**Finding the share of S replaced by Se that gives PbSnS2 (single layer) a chosen lattice parameter a**

The question here is at which share of S replaced by Se the lattice parameter a of PbSnS2 (single layer) reaches 4.167 Å, to within 0.009 Å. We answer it with PBEsol calculations in the unnamed plane-wave code. Runs were not possible at arbitrary settings. We could use 0, 25, 50, 75 and 100 % and no others.

At 50 %, the starting point, the calculation yields 4.208 Å.
This is too high, and a single run does not tell us which way to go. So we make a second run, at 0 %, which gives 4.111 Å.
From a linear estimate based on the last two runs, about 29 % should reach the target. The closest setting available is 25 %, giving 4.163 Å.
This meets the target: at 25 %, the value is 4.163 Å. The search took three runs.